Selecting one of the crystals of space group P3m1 by its shear modulus

The question is which of 15 crystals of space group P3m1 has a shear modulus of 45.1 GPa, within 5.0 GPa. I calculate the shear modulus with PET-OMAD-S in UPET, one candidate at a time.

From earlier calculations I already have the mean nearest-neighbour distance of every candidate. They are listed here.

| candidate | mean nearest-neighbour distance (Å) |
|---|---|
| Ga5InSbAs5 | 2.47 |
| Ga2In4Sb5As | 2.69 |
| HfTiNbN3 | 2.16 |
| Ga3BiSbP | 2.52 |
| Al2GaP3 | 2.36 |
| Nb2WCN2 | 2.19 |
| Al3Ga5As5N3 | 2.16 |
| ZnHg3Se4 | 2.57 |
| Bi8Se3S | 2.99 |
| HgCdSe2 | 2.64 |
| Zr2MoC2N | 2.23 |
| Hg8SeS7 | 2.55 |
| GaIn2SbAs2 | 2.59 |
| Li2Ga2InAs | 2.70 |
| PdPtSnSb | 2.73 |

Earlier results for crystals of space group P3m1 show that those with a larger mean nearest-neighbour distance mostly have a lower shear modulus. This relation guides the choice among the candidates. The first calculation, for ZnHg3Se4, gives a shear modulus of 15.5 GPa. The value lies below the target, which points to a smaller mean nearest-neighbour distance. The next candidate is Ga5InSbAs5, with 2.47 Å, and it yields 31.3 GPa. A straight line through the last two points gives a target mean nearest-neighbour distance of roughly 2.38 Å. Among those left, Al2GaP3 is closest at 2.36 Å, and its result is 43.2 GPa. The result meets the target value 45.1 GPa, so this is the crystal I was looking for.